Which of 12 point defects in crystals that contain indium has a substitution energy of 0.43 eV, within 0.10 eV? To find out, I calculated the substitution energy of the candidates one at a time with PBE in the unnamed code.

For each candidate, the distance to the site's neighbours has been calculated previously and is given in the following table.

| candidate | crystal structure | defect | mean distance to neighbours (Å) |
|---|---|---|---|
| GaIn5N6 | Pmm2 | Se-doped, cell of 24 atoms | 2.5919 |
| InTlP2S7 | C2 | Ge-doped, cell of 33 atoms | 2.2456 |
| In2CO | P3m1 | H-doped, cell of 36 atoms | 2.3988 |
| Al3GaIn2N6 | P3m1 | S-doped, cell of 36 atoms | 2.3264 |
| ScAlIn2N4 | P2/m | Cd-doped, −1% biaxial strain in the (001) plane, cell of 32 atoms | 2.3354 |
| In6SbAs2P3 | P31m | Fe-doped, cell of 36 atoms | 2.4463 |
| Sc3In2N5 | C2/m | Co-doped, cell of 30 atoms | 2.1776 |
| GaInO3 | C2/m | Sn-doped, cell of 30 atoms | 2.0123 |
| AlGaIn5N7 | R3m | C-doped, cell of 42 atoms | 2.1661 |
| AlGa2In5Sb8 | Amm2 | Mg-doped, cell of 32 atoms | 2.8140 |
| CuInS2 | P6_3/mmc | Ni-doped, cell of 32 atoms | 2.1050 |
| InAgSe2 | I-42d | Pb-doped, cell of 32 atoms | 2.9629 |

For point defects in crystals that contain indium, earlier results indicate that the substitution energy is mostly lower where the distance to the site's neighbours is larger. The choice of candidates followed this. I began with Cd-doped ScAlIn2N4, whose substitution energy came out as 1.69 eV. To bring the value down, the next crystal needed a larger distance to the site's neighbours. I took Se-doped GaIn5N6, with 2.5919 Å, and the result was 0.38 eV. This is the crystal sought. The search took two runs in total.